With LDA in VASP, 12 crystals that contain gallium are calculated one at a time until an effective hole mass within 0.040 mₑ of 0.608 mₑ is found.

For each candidate, the band gap is already available from previous calculations, as follows.

```
candidate          band gap (eV)
Al2Ga2P3N (I-42m)           0.77
AlGa4As5 (R3m)              0.66
GaB2PN2 (P3m1)              0.56
ScGaInN3 (C2/m)             1.45
YAlGa2N4 (Pm)               1.72
Al2GaSb2As (Imm2)           0.47
GaIn2P3 (Cm)                0.72
Sc2AlGa3N6 (C2/m)           2.00
ScGaO3 (P6_3/mmc)           2.98
Ga4AsP3 (Pmm2)              1.21
Sc2AlGa2N5 (R3m)            0.62
Y2Al3GaN6 (P3m1)            0.51
```

Earlier results for crystals that contain gallium show that those with a larger band gap mostly have a larger effective hole mass. This guides the choice of candidates.

1. The search starts with ScGaInN3, which gives 0.457 mₑ.
2. Below target. Next: Sc2AlGa3N6, larger band gap (2.00 eV). Result: 0.619 mₑ.

That identifies the crystal in question, and the search stops here.